For Sr3ReH7 (P6_3/mmc), the strain along [0001] under uniaxial stress is sought at which the mean nearest-neighbour distance equals 2.0405 Å to within 0.0020 Å. The calculations use MACE-MPA-0 in MACE 0.3.16. The runs are restricted to the settings -3, -1.5, 0, +1.5 and +3 %. Intermediate values cannot be computed.

Starting at +1.5 %, the result is 2.0646 Å.

As stretching a crystal usually moves its atoms apart, and the present result is too high, the setting 0 % lies on the appropriate side. Its run gives 2.0526 Å.

From a straight line through the last two points, about −1.5 % is expected to meet the target. The nearest setting is −1.5 %, and it gives 2.0406 Å.

The result lies within the tolerance of the target value, so the search is complete after three runs.